Calculations with PBEsol in Quantum ESPRESSO are run on one candidate at a time to find which of 15 crystals that contain aluminium has an effective electron mass of 0.55 mₑ, within 0.06 mₑ.

For each candidate, the band gap is already available from earlier calculations and is collected in the table that follows.

| candidate | band gap (eV) |
|---|---|
| ScAl6GaN8 (F-43m) | 3.3 |
| Sc2AlN3 (P3m1) | 2.6 |
| AlGa2As3 (P6_3mc) | 0.7 |
| TiAlAu (half-Heusler) | 0.7 |
| AlGa4SbAs4 (I-4m2) | 0.4 |
| AlGa5As4P2 (R3) | 0.8 |
| AlGa3SbAs3 (Cm) | 0.3 |
| ScAl4Ga2InO12 (Pm) | 2.9 |
| ScAl2InN4 (I-4) | 2.5 |
| Al3Sb2As (I-4m2) | 0.9 |
| LiTiAlPd (F-43m) | 0.9 |
| AlBN2 (Pmc2_1) | 3.9 |
| BaSr2Al3Si3H3 (R3) | 0.5 |
| Al2GaIn5P8 (Fmm2) | 1.2 |
| Sc2AlGa3PN5 (P3) | 2.3 |

The choice of candidates followed a trend seen in earlier results for crystals that contain aluminium, where a larger band gap mostly comes with a larger effective electron mass.

1. For AlBN2, the first crystal tried, the result is 0.69 mₑ.
2. To bring the value down, the search turns to ScAl6GaN8, which has a smaller band gap of 3.3 eV. Its result is 0.52 mₑ.

This crystal is the one that was looked for, and the search stopped here.